We want the biaxial strain in the (100) plane at which the Fermi velocity of Al2CuIr (P4/mmm) comes to 6.21 ×10⁵ m/s, give or take 0.05 ×10⁵ m/s, and we are finding it with PBE in CP2K. We can carry out the calculations at -3, -2, -1 and 0 %, and at no other settings.

First up is the run at 0 %, which gives 6.36 ×10⁵ m/s. A value that is too high from the very end of the range narrows things down to one side. Our next run therefore used -2 %, and it returned 5.71 ×10⁵ m/s.

The results at -2 % and 0 % bracket the target, so we tried -1 % in the middle ground and got 6.18 ×10⁵ m/s. We are now within the tolerance of the target, so no further runs are needed. In total the search took three runs.